The task is to find a crystal with an effective hole mass of 0.4 mₑ, within 0.1 mₑ, among 10 crystals that contain nitrogen. The effective hole mass of each candidate is computed separately with PBEsol in CP2K. Structural relaxation was carried out separately, with PBE, prior to these calculations.

Earlier calculations give the following values of band gap for the candidates.

| candidate | band gap (eV) |
|---|---|
| Si4GeSnN8 (Pm) | 2.78 |
| ScAl2InN4 (Aem2) | 2.17 |
| YSc3Al2N6 (C2) | 0.43 |
| ScAlGa2N4 (P-42m) | 2.29 |
| B3P2N (Cmc2_1) | 1.61 |
| ScAl4Ga3N8 (R-3m) | 1.68 |
| Si5GeN8 (Pm) | 3.90 |
| B3PN2 (Cmc2_1) | 2.91 |
| YSc2GaN4 (R3m) | 0.47 |
| HfSi4GeN8 (Pm) | 2.59 |

For crystals that contain nitrogen, earlier results indicate that the effective hole mass is mostly larger where the band gap is larger. The choice of candidates follows this trend.

1. A first calculation, for B3PN2, yields an effective hole mass of 0.7 mₑ.
2. This result is too high. A crystal with a smaller band gap is tried next. That is ScAl2InN4, with a band gap of 2.17 eV. It gives 1.2 mₑ.
3. The result for ScAl2InN4 moved away from the target, against the rule of thumb. The band gap is therefore not the only factor. The search continues. We need a lower value and therefore a smaller band gap. The next candidate, YSc3Al2N6 (0.43 eV), yields 0.4 mₑ.

Since this agrees with the target 0.4 mₑ, the crystal sought has been found.